Runs with PBEsol in VASP determine at which biaxial strain in the (0001) plane the volume per atom of Ti2Si3C5 (R3m) comes to 10.927 Å³, within 0.040 Å³. The available settings are limited to -2.4, -1.2, 0, +1.2 and +2.4 %.

A first run at −1.2 % gives 11.134 Å³.

As the value is too high and stretching a crystal usually gives it more volume, the next run uses −2.4 %. The result is 10.934 Å³. With the target of 10.927 Å³ met within tolerance, no further run is needed. The search took two runs.